**Selecting from crystals of two elements on the basis of volume per atom**

Here 13 crystals of two elements are searched for a volume per atom of 28.19 Å³, within 0.70 Å³, with one candidate at a time calculated by BLYP+D3(BJ) in VASP. For every candidate the mean atomic mass is already known, as listed below.

```
candidate,mean atomic mass (u)
YN (zinc blende),51
TiTe (rock salt),88
ZnSe (P4/nmm),72
VH (rock salt),26
CaO (rock salt),28
TaSi2 (P6_422),79
NaCl (CsCl type),29
FeI2 (CdI2 type),103
WSi2 (P6_222),80
HgTe (I-4m2),164
CuI (P4/nmm),95
Cd3Ir (Cu3Au type),132
MgB (CsCl type),18
```

The choice is guided by earlier results for crystals of two elements: in these, a higher mean atomic mass mostly comes with a larger volume per atom.

The first candidate is ZnSe, and its volume per atom comes out as 21.16 Å³.

The value falls short, so the choice falls on a higher mean atomic mass: Cd3Ir (132 u) yields 17.96 Å³.

The result for Cd3Ir went the wrong way, which shows that the mean atomic mass is not the only thing that counts. The search continues from here. With the result below the target, HgTe is chosen for its higher mean atomic mass of 164 u. It gives 28.50 Å³.

Since this is within the tolerance of the target value, this crystal is the one that was looked for, found after three runs.